**Finding a crystal with a chosen Young's modulus among crystals that contain hafnium**

In this example we had 13 crystals that contain hafnium and wanted to find one with a Young's modulus of 222 GPa, within 10 GPa. We calculated the Young's modulus with PET-OMAD-S in UPET 0.3.1, one candidate at a time. We began by looking up the formation energy of each candidate, which earlier calculations had already provided. These values are collected here.

\begin{tabular}{lrr}
\hline
candidate & structure & formation energy (eV/atom) \\
\hline
HfTi2C3 & I4/mmm & -0.9043 \\
Hf5TiMo2N4 & C2 & -1.1534 \\
HfCu4S4 & I-42m & -0.6265 \\
Hf4NbC3N2 & Imm2 & -1.3579 \\
Hf3WCN3 & P4mm & -1.2704 \\
ZrHfTi2Si4 & Pm & -0.8883 \\
Hf2TiC3 & P-3m1 & -0.9490 \\
ZrHfN2 & P4/mmm & -1.9550 \\
Hf4CN2 & Cmme & -1.4454 \\
HfNb2Si3 & Cmmm & -0.4398 \\
Hf2NbWGe8 & Pmmm & -0.3031 \\
Hf3Sn3N8 & P-6 & -0.6757 \\
HfTiN & Cmmm & -1.4327 \\
\hline
\end{tabular}

Our choice was guided by earlier results for crystals that contain hafnium. In those, a higher formation energy had mostly come with a lower Young's modulus.

The first candidate was Hf2TiC3, and its Young's modulus came out as 404 GPa. The last value was too high, so we looked for a higher formation energy. With -0.4398 eV/atom, HfNb2Si3 fit, and it gave 146 GPa. The last two results defined a straight line, which met the target at a formation energy of about -0.5898 eV/atom. We chose HfCu4S4 (-0.6265 eV/atom) as the closest match and obtained 93 GPa. Here the rule of thumb failed: the result for HfCu4S4 was further from the target than before. Other things besides the formation energy played a part, so we went on. We were below the target. Following the rule of thumb, we tried HfTi2C3, whose formation energy of -0.9043 eV/atom is lower. The result was 400 GPa. From a linear estimate through the last two points, the target lay near a formation energy of -0.7432 eV/atom. The nearest candidate left was Hf3Sn3N8, with -0.6757 eV/atom. Its result was 41 GPa. A straight line through the last two results put the target at a formation energy of about -0.7910 eV/atom. Of the candidates left, ZrHfTi2Si4 came nearest (-0.8883 eV/atom), and it gave 227 GPa. That was close enough, and we had found the crystal we were after.